Selection by density of states near the Fermi level among crystals that contain vanadium

Among 16 crystals that contain vanadium, one with a density of states near the Fermi level of 0.47 states/eV per atom, within 0.03 states/eV per atom, is sought. The density of states near the Fermi level is calculated for one candidate at a time at the AM05 level with VASP 6.6.1. The volume per atom of each candidate, as known from earlier calculations, is listed in the following table.

| candidate | structure | volume per atom (Å³) |
|---|---|---|
| V2In | I4/mmm | 15.52 |
| NbVCO | P3m1 | 9.84 |
| LaVO3 | cubic perovskite | 11.37 |
| TaVC2 | P4/mmm | 9.97 |
| V2Ga | I4/mmm | 13.44 |
| V2AlC | R-3m | 11.92 |
| VPt4Ge | P-6m2 | 14.72 |
| V6FeGe | Pm-3 | 12.54 |
| V6SiGe | Pm-3 | 12.79 |
| V2Si3Ge | Amm2 | 12.90 |
| NaVS2 | P-3m1 | 17.70 |
| TiVCN | R3m | 9.07 |
| VCrB7C | Pm | 7.23 |
| V6RuGe | Pm-3 | 13.05 |
| V2Al | I4/mmm | 13.81 |
| TiVO4 | I-4m2 | 11.05 |

The choice of candidates is guided by earlier results for crystals that contain vanadium, in which those with a larger volume per atom mostly show a higher density of states near the Fermi level.

A value of 0.41 states/eV per atom is obtained for TiVCN, the first candidate. The value falls short of the target, so a candidate with a larger volume per atom is chosen. For NbVCO (9.84 Å³), 0.49 states/eV per atom is obtained. With this value, the target of 0.47 states/eV per atom is reached, and this crystal was taken as the answer after two runs.